# Lattice parameter a of GeO2 (rutile) as a function of share of Ge replaced by Ti

Which share of Ge replaced by Ti brings the lattice parameter a of GeO2 (rutile) to 4.607 Å? We accept results within 0.008 Å. Each run is done with MACE at the MACE-MPA-0 level. Only the settings 0, 25, 50, 75 and 100 % are available for runs.

Starting point: 25 %. This gives 4.519 Å. We are below the target. With one point the direction is unclear, so the next run is at 0 %. It yields 4.480 Å. From a linear estimate, the target lies at about 81 %. We pick 75 %, the nearest available setting, and get 4.603 Å. This value is close enough to the target of 4.607 Å. The search took three runs.